Using PBEsol in the unnamed code, I look for the thickness of a film with (100) faces at which the band gap of Sc2GeTe4 (I-4m2) equals 0.67 eV, within 0.01 eV. I can only run the calculations at 5.8, 8.7, 11.6 and 14.6 Å, so the answer must be picked from these settings.

I begin with 14.6 Å, which yields 0.46 eV. Too low on the first run, at a setting that cannot be pushed further: so the remaining candidates all lie on one side. The next run uses 11.6 Å and gives 0.47 eV. The direction is right but the step was not large enough. I continue to 5.8 Å and obtain 0.67 eV. This is within the tolerance of the target, so I stop here after three runs.